Here we search for one setting. What pressure brings the minimum direct gap of LiBr (rock salt) to 6.04 eV? We accept any result within 0.03 eV. The runs use CP2K with PBE. Our choice is limited to 0, 5, 10 and 15 GPa. Any other setting is outside what we can compute.

First try: 0 GPa. This gives 4.85 eV. The first run sat at the edge of the available settings. Its result was too low, so every remaining candidate lies on one side. We try 5 GPa and get 5.53 eV.

Draw a straight line through the last two runs. It reaches the target at about 8.7 GPa. The nearest available setting is 10 GPa. It gives 6.05 eV. This is close enough to the target of 6.04 eV. We stop here.